This search looks for the biaxial strain in the (111) plane at which the density of SiPbO3 (cubic perovskite) comes to 9.199 g/cm³, within 0.020 g/cm³. Each run uses PBE in VASP 6.6.1. Only the values -1.6, -0.8, 0, +0.8 and +1.6 % can be sampled in the calculations.

The first run, at +1.6 %, gives 8.701 g/cm³.

The value so far is too low. We know that stretching a crystal usually lowers its density. The next run therefore used 0 %. It gave 8.941 g/cm³.

A linear estimate from the last two runs puts the target near -1.72 %. The closest setting is -1.6 %. It gives 9.189 g/cm³.

This is within the tolerance of the target. The search ends here.